### Finding the biaxial strain in the (0001) plane that gives Ga2O3 (R-3c) a chosen static permittivity

Using the unnamed code with r2SCAN, we search for the biaxial strain in the (0001) plane giving Ga2O3 (R-3c) a static permittivity of 15.95, within 0.20. Runs can only be done at -2.4, -1.2, 0, +1.2 and +2.4 %.

We start at -1.2 % and obtain 13.45. Too low so far. To find the right direction, a second run at +1.2 % is made, giving 15.02. Next, a linear estimate: about +2.6 %. The nearest available setting is +2.4 %, and it gives 16.05. The target of 15.95 is thus met within the tolerance after three runs.

Each of the runs just described is listed below, in the order in which it was made.

```json
[
  {"strain (%)": -1.2, "static relative permittivity": 13.45},
  {"strain (%)": 1.2, "static relative permittivity": 15.02},
  {"strain (%)": 2.4, "static relative permittivity": 16.05}
]
```